**A target electron affinity among films with (100) faces**

Which of 12 films with (100) faces comes to an electron affinity of 1.0 eV, within 0.1 eV, is found by calculating the candidates one after another with HSE06 in the unnamed code. The atomic positions and cell shapes come from an earlier relaxation with r2SCAN, a different method from the one used for the values themselves.

The starting point is the band gap of each candidate, which earlier calculations have already supplied:

```
candidate,crystal structure,film,band gap (eV)
HfGeSe(100),P4/nmm,7.4 Å,0.173
BeAg2SnSe4(100),I-4,5.9 Å,0.385
ZrTiO4(100),Pmma,5.8 Å,3.795
La2SbTe3(100),P4/nmm,8.8 Å,0.630
KLaTiO4(100),P4/nmm,7.6 Å,4.395
IrSnSe(100),P2_1/c,11.8 Å,0.507
In2AgAsSe2(100),I-4m2,4.3 Å,1.120
CuSbS2(100),Pnma,15.0 Å,0.932
Ba2Sr2P2O(100),I4/mmm,12.1 Å,0.349
RhP2(100),P2_1/c,10.6 Å,0.316
YSc4N5(100),C2/m,18.8 Å,1.155
Cu2GeS3(100),Imm2,7.5 Å,1.016
```

In earlier results for films with (100) faces, the band gap and the electron affinity have mostly moved in opposite directions, so that a larger band gap meant a smaller electron affinity. The search follows this trend. The first candidate is Cu2GeS3(100), whose electron affinity comes out at 4.8 eV. The result is above the target. Turning to a crystal with a larger band gap, we pick KLaTiO4(100) (4.395 eV) and get 1.0 eV. With this, the target of 1.0 eV is met within the tolerance, and the search among the crystals is over.